Sought here is the pressure that gives ScGaN2 (P4/mmm) a density of 5.648 g/cm³ within 0.020 g/cm³. The values come from PBE in ABINIT. Runs are possible only at 0, 3, 6 and 12 GPa.

The search begins at 0 GPa, with a result of 5.486 g/cm³.
It is known that pressure raises the density. With the current value too low, that points to 3 GPa, and the run there gives 5.570 g/cm³.
Following a straight line through the last two runs leads to about 5.8 GPa. At 6 GPa, nearest to that, the result is 5.652 g/cm³.
This falls within the tolerance, so the search for 5.648 g/cm³ ends with three runs.